We look for the biaxial strain in the (0001) plane that gives Li2AgHF2 (P-3m1) a strain normal to the plane of -1.788 %, within 0.200 %, using WC calculations in SIESTA. The settings that can be run are -3, -1.5, +1.5 and +3 %, and nothing in between.

The first run, at -3 %, gives 1.538 %.

So far the result is too high, and it is known that a crystal that is stretched in a plane usually gets thinner across it. The search therefore continues with -1.5 % and obtains 0.768 %.

From a linear estimate based on the last two runs, the target lies near +3.5 %. The closest setting we can use is +3 %, giving -1.685 %.

The target of -1.788 % is now met within the tolerance, and the search is complete.